## Setting the density of AlInAs2 (R3m) by strain along [0001] under uniaxial stress

The aim here is to find the strain along [0001] under uniaxial stress at which AlInAs2 (R3m) has a density of 4.78 g/cm³, give or take 0.01 g/cm³. Each run uses PBEsol in VASP. The available settings are limited to -3.6, -2.4, -1.2 and 0 %.

The search opens with a run at −3.6 %. The result is 4.84 g/cm³. −1.2 % comes next, because the value is too high and stretching a crystal usually lowers its density. This run gives 4.78 g/cm³. This result is within tolerance, and the search is done.